**Finding a crystal with a given band gap among crystals of space group Pmc2_1 that contain sulfur**

Using HSE06@PBE in GPAW 26.7.0, I calculate the band gap of 8 crystals of space group Pmc2_1 that contain sulfur one at a time until one reaches 4.6 eV within 0.1 eV. I took the structures from an earlier relaxation with PBEsol.

I start from the known mean atomic mass of the candidates, listed here.

| candidate | mean atomic mass (u) |
|---|---|
| Cd2SeS | 84 |
| Zn2SeS | 60 |
| GePbSeS | 98 |
| Ca2ZrHfS6 | 54 |
| GeSnSeS | 76 |
| MgZn3S4 | 44 |
| LiHS | 13 |
| La4Se3SO2 | 86 |

In earlier results for crystals of space group Pmc2_1 that contain sulfur, the band gap mostly went down when the mean atomic mass went up. This guides the search.

My first run is for GePbSeS, and the result is 1.2 eV.

The result is below the target. Next is LiHS, with a lower mean atomic mass of 13 u, which gives 4.6 eV.

That matches the target of 4.6 eV within the tolerance, and I stop after two runs.